This search seeks the biaxial strain in the (001) plane at which the volume per atom of TiTa2NbC4 (Cmmm) equals 10.927 Å³ within 0.030 Å³, computed with PBE in CP2K. Calculations are available only at -1.6, -0.8, 0, +0.8 and +1.6 %.

At -1.6 %, the result is 10.698 Å³. The value is too low. Since stretching a crystal usually gives it more volume, the next setting is -0.8 %, which gives 10.819 Å³. A straight line through the last two runs reaches the target at about -0.09 %. The nearest available setting, 0 %, gives 10.944 Å³. This is within tolerance of the target, and no further runs are needed.